Target: a mean nearest-neighbour distance of 2.207 Å, with a tolerance of 0.030 Å. Candidates: 9 crystals that contain germanium. Each is calculated in turn with r2SCAN in GPAW.

The table below gives the known mean atomic mass of every candidate.

```
candidate     structure  mean atomic mass (u)
Si2Ge3Sn2C         Pmm2                 65.44
Pd3Pt2Ge2Sn3       P3m1                121.08
Si3Ge            Pmn2_1                 39.22
Ga2GeSe           I-42d                 72.76
Nb2Mo2Si5Ge3       Amm2                 61.34
IrMoSiGe           Pmm2                 97.22
MgCdSiGeO6           R3                 33.34
Ge3SnTe4           C2/m                105.88
GeSnO4             Pnc2                 42.56
```

We choose candidates with one rule in mind: in earlier results for crystals that contain germanium, those with a higher mean atomic mass mostly had a larger mean nearest-neighbour distance.

First up is MgCdSiGeO6, which gives 1.875 Å. The result is below the target, which points to a crystal with a higher mean atomic mass. For Nb2Mo2Si5Ge3, with a mean atomic mass of 61.34 u, the value obtained is 2.661 Å. Drawing a straight line through the two latest results gives a mean atomic mass of about 45.17 u. We take GeSnO4, at 42.56 u the closest of those left, and get 1.894 Å. The search ends here without a match. Going by the results so far and the rule that guided the search, the crystal we want should have a mean atomic mass between 42.56 u and 61.34 u, but none of the untried candidates falls in that range. The closest result came from GeSnO4, at 1.894 Å.